# Screening crystals that contain nickel for a target volume per atom

The question is which of 13 crystals that contain nickel has a volume per atom of 15.0 Å³, within 0.4 Å³. I calculate the volume per atom with MACE-MPA-0 in MACE 0.3.16, one candidate at a time.

I start from the known mean atomic mass of the candidates, listed here.

\begin{tabular}{lr}
\hline
candidate & mean atomic mass (u) \\
\hline
Hf2VNi (P4/mmm) & 116.65 \\
Ni7Cu (Fm-3m) & 59.30 \\
SrTiNi2Bi2 (R3m) & 111.81 \\
Al5CoNi (Cm) & 36.08 \\
Co6Ni2SiGe3 (Pm) & 59.75 \\
Ni3Pd2 (R-3m) & 77.78 \\
Co2NiRu (P3m1) & 69.41 \\
MnFe2Co2Ni7 (P2/m) & 57.95 \\
NiPtTe2 (P-3m1) & 127.24 \\
CaNiH3 (cubic perovskite) & 20.36 \\
In3Ni4Ag3 (P2/m) & 90.28 \\
InNi2Cu (P4/mmm) & 73.94 \\
Al3Ni2Cu3 (P-6m2) & 48.62 \\
\hline
\end{tabular}

The choice follows a trend from earlier results for crystals that contain nickel: a higher mean atomic mass mostly comes with a larger volume per atom.

The first candidate is MnFe2Co2Ni7, with a volume per atom of 11.3 Å³. Since the result lies below the target, I pick Ni3Pd2, whose mean atomic mass is higher at 77.78 u. It gives 12.9 Å³. A straight line through the last two results puts the target at a mean atomic mass of about 103.81 u. Of the crystals left, SrTiNi2Bi2 comes nearest (111.81 u), and it gives 23.3 Å³. A linear estimate places the target at a mean atomic mass near 84.65 u. Among the remaining crystals, In3Ni4Ag3 with 90.28 u is closest. It gives 17.4 Å³. After four runs, the search ends without a match. The results so far and the rule behind the search point to a crystal with a mean atomic mass between 77.78 u and 90.28 u, but none of the untried candidates lies in that range. The closest value comes from Ni3Pd2, at 12.9 Å³.